Screening of crystals of three elements for a target Debye temperature

Among 11 crystals of three elements, we seek a crystal whose Debye temperature equals 240 K to within 20 K. Candidates are calculated one after the other with r2SCAN+rVV10, using the unnamed code. The candidates are listed below with their mean atomic mass, which is known beforehand.

```
candidate	structure	mean atomic mass (u)
GaAlP2	P-4m2	39.7
Y2Si2O7	P2_1/c	31.5
CsAuO	I4/mmm	115.3
Zn2TeSe	P3m1	84.3
GaCuSe2	P-4m2	72.8
YAlO3	cubic perovskite	32.8
ScAlO3	R3c	24.0
WPbO4	I4_1/a	75.8
AlGa5N6	P3m1	38.3
InBO3	R-3c	34.7
Lu2Hf2O7	Fd-3m	74.4
```

Within crystals of three elements, those with a higher mean atomic mass have in earlier results mostly shown a lower Debye temperature. The next candidate is chosen with this in mind. For AlGa5N6, the first candidate, the calculation gives 669 K. Since the value is too high, the search moves to a higher mean atomic mass and takes Zn2TeSe (84.3 u), which yields 247 K. The search ends with Zn2TeSe, which gives 247 K and thus meets the target of 240 K.